### Finding the biaxial strain in the (001) plane that gives a target strain normal to the plane for Sb4Te3Se3 (C2/m)

Question: at what biaxial strain in the (001) plane does the strain normal to the plane of Sb4Te3Se3 (C2/m) reach -1.062 %, within 0.200 %? I answered this with PET-OMAD-S calculations in UPET. There are no runs outside -2, -1, +1 and +2 %, so intermediate settings cannot be checked.

First run, at -1 %: 1.325 %. Current result: too high. A crystal that is stretched in a plane usually gets thinner across it, so the correction points one way, and +2 % is the next run. It gives -2.555 %. Fitting a line through the last two results puts the target near +0.8 %. I ran the nearest setting, +1 %: -1.172 %. That is within the tolerance of the target, so the search stops here after three runs.